The aim is to find, among 12 crystals of space group P3m1 that contain sulfur, one with a volume per atom of 29.4 Å³ (tolerance 0.2 Å³). Candidates are calculated one by one using Stillinger-Weber in LAMMPS.

Known values of mean atomic mass for all candidates:

| candidate | mean atomic mass (u) |
|---|---|
| Zn5HgTe3S3 | 83.9 |
| Zn5CdTeS5 | 60.6 |
| ZnCd7S8 | 69.3 |
| Cd6TeSe3S2 | 91.9 |
| Cd3TeS2 | 88.2 |
| Zn6TeS5 | 56.7 |
| Zn6TeSe3S2 | 68.4 |
| Zn8TeSe3S4 | 63.5 |
| CdHgSeS | 106.0 |
| Hg8Te4SeS3 | 143.1 |
| Hg6TeS5 | 124.3 |
| Cd6TeS5 | 80.2 |

The choice was guided by earlier results for crystals of space group P3m1 that contain sulfur: where the mean atomic mass is higher, the volume per atom is mostly larger as well.

The search begins with Cd6TeS5, whose volume per atom comes out at 26.2 Å³. With the result too low, the next choice is Hg6TeS5, which has a higher mean atomic mass (124.3 u). The calculation gives 26.3 Å³. Too low. Moving to a higher mean atomic mass, the search takes Hg8Te4SeS3, at 143.1 u, which returns 29.5 Å³. The result lies within the tolerance, which makes this the crystal being looked for.